To pin down the biaxial strain in its plane at which Bi2Se3 (single layer) had a band gap of 1.49 eV, within 0.02 eV, a series of GLLB-SC runs was made in GPAW. The structures used here had first been relaxed with PBE. Only a fixed set of settings was available for the simulations: 0, +1, +2 and +3 %.

The first run, at +2 %, gave 1.59 eV. The value was above the target, but one run gave no direction, so the next was made at +1 %, giving 1.69 eV. A linear estimate from the last two runs put the target near +3.0 %, so the run was made at +3 %, the closest setting available. It gave 1.49 eV. With that, the target of 1.49 eV was met, and the search stopped.